Goal: find the biaxial strain in the (001) plane at which ScInN2 (C2/m) has a density of 6.652 g/cm³, within 0.009 g/cm³. We use PET-MAD-S 1.6 calculations in UPET. Values are available at -2.25, -1.5, -0.75 and 0 %. Other settings have no entries.

At 0 %, the first run gives 6.529 g/cm³. The last value was too low. It is known that stretching a crystal usually lowers its density. The next run therefore uses −0.75 %, and the result is 6.590 g/cm³.

A straight line through the last two runs reaches the target at about −1.51 %. The nearest available setting is −1.5 %. It gives 6.652 g/cm³. The result is within the tolerance, so no further run is needed.